## Screening of crystals that contain germanium for a target maximum zone-centre phonon frequency without LO shift

Calculations with PET-MAD-S 1.6 in UPET are performed on one candidate at a time to find which of 9 crystals that contain germanium has a maximum zone-centre phonon frequency without LO shift of 232.80 cm⁻¹, within 20.00 cm⁻¹. Earlier calculations provide the bulk modulus for each candidate, as summarized below.

\begin{tabular}{lrr}
\hline
candidate & structure & bulk modulus (GPa) \\
\hline
TiWGe2 & Pmm2 & 149.01 \\
WGe2SnO8 & Cmm2 & 195.71 \\
ZnGeN2 & R-3m & 218.30 \\
Hf4PdPt3Ge4 & P-43m & 151.06 \\
ZrHfGe2O8 & I-4 & 228.41 \\
WMoSi3Ge & Cm & 187.51 \\
Si5Ge2C3 & C2 & 140.38 \\
ZrTi3Si3Ge & Pm & 132.26 \\
Ge7Te6Se & R3 & 30.16 \\
\hline
\end{tabular}

In earlier results for crystals that contain germanium, crystals with a higher bulk modulus were mostly found to have a higher maximum zone-centre phonon frequency without LO shift, and this was taken into account in choosing the next candidate. The first crystal examined is Si5Ge2C3, and its maximum zone-centre phonon frequency without LO shift is 712.51 cm⁻¹. The value is too high, and Ge7Te6Se, having a lower bulk modulus of 30.16 GPa, is therefore examined. It gives 178.26 cm⁻¹. To raise the result, a crystal with a higher bulk modulus is selected: ZrTi3Si3Ge (132.26 GPa). Its calculation yields 427.82 cm⁻¹. After three runs, the search was concluded without a match. A bulk modulus between 30.16 GPa and 132.26 GPa is indicated for the sought crystal by the guiding rule and the data collected, but no untried candidate lies within that range. The nearest result was that of Ge7Te6Se, 178.26 cm⁻¹.